## Effective hole mass across crystals of space group P3m1: looking for a match to the target

Which of 10 crystals of space group P3m1 has an effective hole mass of 1.71 mₑ, within 0.06 mₑ? The effective hole mass was calculated with optB88-vdW in SIESTA 5.4.2, one candidate at a time. The band gap of each candidate is known from earlier calculations and listed below.

```
candidate   band gap (eV)
HgPbS2              0.837
MgCdTe2             1.266
Ga3InSe2S2          0.655
AlGa2AsP2           1.052
LuYO3               4.186
YScAlN3             0.421
Ga2In2Se3S          0.311
SnPb3I8             2.064
Ca3SnI8             2.276
LaYO3               3.989
```

The choice is guided by earlier results for crystals of space group P3m1. In these, crystals with a larger band gap mostly also have a larger effective hole mass.

First in line is Ga2In2Se3S. Its effective hole mass is 0.12 mₑ. The value falls short, which points to a crystal with a larger band gap. Next is Ca3SnI8 (2.276 eV), giving 2.52 mₑ. A straight line through the last two results puts the target at a band gap of about 1.613 eV. Of the crystals left, MgCdTe2 comes nearest (1.266 eV), and it gives 0.30 mₑ. A linear estimate from the last two results points to a band gap near 1.907 eV. The closest remaining candidate is SnPb3I8, at 2.064 eV, which yields 0.94 mₑ. No match found. The guiding rule and the data gathered point to a band gap from 2.064 eV to 2.276 eV, and none of the remaining candidates has one in that interval. Closest so far: SnPb3I8, with 0.94 mₑ.